**Setting the mean nearest-neighbour distance of Sc3Al2InN6 (P4mm) by varying the biaxial strain in the (001) plane**

At which biaxial strain in the (001) plane does the mean nearest-neighbour distance of Sc3Al2InN6 (P4mm) come to 2.081 Å, within 0.002 Å? This is determined with PET-MAD-S 1.6 in UPET. No settings other than -0.8, 0, +0.8 and +1.6 % were considered in the runs.

At -0.8 %, the first run yields 2.084 Å. The first run was made at the extreme setting and gave a value that is too high, so only settings on one side remain. The next run, at 0 %, gives 2.075 Å. The search ends without a match. Between the adjacent settings -0.8 % and 0 % the target of 2.081 Å is crossed, but both results are outside the tolerance. The nearest is -0.8 % with 2.084 Å, and interpolation suggests about -0.53 %.